For Al4CoNi2Cu (Pmmm), the question is which strain along [010] under uniaxial stress gives a transverse strain of -0.9 % within 0.1 %. Each run is a PET-OMat-S calculation in UPET. Calculations are available only at -2, -1, +1 and +2 %.

A first calculation at -1 % yields 0.4 %. The current result is too high, and a crystal that is stretched in one direction usually shrinks across it. The search therefore moves to +1 %. This gives -0.4 %.

The last two results, joined by a straight line, point to about +2.2 %. At +2 %, the nearest setting, the result is -0.8 %. The result meets the target of -0.9 % within the tolerance. The search is complete.